We want to know at which biaxial strain in the (100) plane the mean nearest-neighbour distance of Pt8Si7Ge (Pm) comes to 2.4374 Å, allowing 0.0009 Å either way. SevenNet-0 calculations in SevenNet 0.13.0 will tell us. Keep in mind that runs exist for -1.5, 0, +1.5 and +3 % only.

At 0 %, the first calculation gives 2.4327 Å.

We move to +1.5 %, since the value so far is too low and stretching a crystal usually moves its atoms apart. This run gives 2.4374 Å.

We are within the tolerance now, so the search stops here after two runs.